The strain along [1-100] under uniaxial stress at which ZrCl3 (P6_3/mcm) reaches a target volume per atom

At which strain along [1-100] under uniaxial stress does the volume per atom of ZrCl3 (P6_3/mcm) come to 26.06 Å³, within 0.02 Å³? Calculations with PBE+D3(BJ) in VASP 6.6.1 are used to answer this. Calculations are available only at the following settings: -0.75, 0, +0.75 and +1.5 %.

The first run, at +1.5 %, gives 26.35 Å³. As the result to date is too high, and because stretching a crystal usually gives it more volume, the search moves to +0.75 %. This gives 26.20 Å³.

A linear estimate from the last two runs puts the target at about +0.05 %. The closest setting available is 0 %, and it gives 26.07 Å³. With 26.07 Å³ at 0 %, the target is reached.